The aim is to find the biaxial strain in the (110) plane at which TiRh (P4/mmm) has a density of 8.361 g/cm³, to within 0.010 g/cm³. Each trial setting is calculated with PBE using ABINIT 10.8.3. Runs are available at -3, -2, -1 and 0 % and at no other settings.

The first run, at 0 %, gives 8.340 g/cm³. The value obtained so far is too low. Since stretching a crystal usually lowers its density, the next run uses -2 %, which gives 8.464 g/cm³. Between -2 % and 0 % the result crosses the target, so the next run is at -1 %. It gives 8.399 g/cm³. No setting reaches the target of 8.361 g/cm³. It lies between the results for the neighbouring settings -1 % and 0 %, but neither is within the tolerance. The closest is 0 %, with 8.340 g/cm³. A straight line between the two results would reach the target at about -0.4 %.